## Target maximum zone-centre vibration frequency of GaInSe2 (single layer): scan over share of Ga replaced by Al

The question was at which share of Ga replaced by Al the maximum zone-centre vibration frequency of GaInSe2 (single layer) would come to 351 cm⁻¹, with a tolerance of 4 cm⁻¹. Calculations with SevenNet-0 in SevenNet were used to answer it. The available settings were 0, 33.3, 66.7 and 100 %, and no runs were made at other values.

The first run, at 0 %, gave 248 cm⁻¹.

The opening run sat at one end of the range of settings, and its result was too low. That left settings on one side only, and the run at 33.3 % that followed gave 317 cm⁻¹.

The result improved but still missed the target, so the search moved further, to 100 %, giving 364 cm⁻¹.

Drawing a straight line through the last two results gave about 82 % for the target. The run at 66.7 %, the nearest possible setting, gave 343 cm⁻¹.

The target of 351 cm⁻¹ lay between the results for 66.7 % and 100 %, but neither came within the tolerance. The closest was 66.7 %, with 343 cm⁻¹. A straight line between the two results reached the target at about 79 %.